We want to know the share of Ge replaced by Si for which the lattice parameter c of GeSn (I-4m2) comes to 18.5082 Å within 0.0100 Å. Calculations with PET-OMAD-S, carried out in UPET 0.3.1, will tell us. Keep in mind that runs are available only at 0, 33.3, 66.7 and 100 %, so the answer has to be one of these values.

As a starting point we take 66.7 %, and the result is 18.3147 Å. The result falls short of the target. To find out which way to move, we need a second run, at 0 %, and this one gives 18.5056 Å. That is close enough to the target of 18.5082 Å, and the search stops after two runs.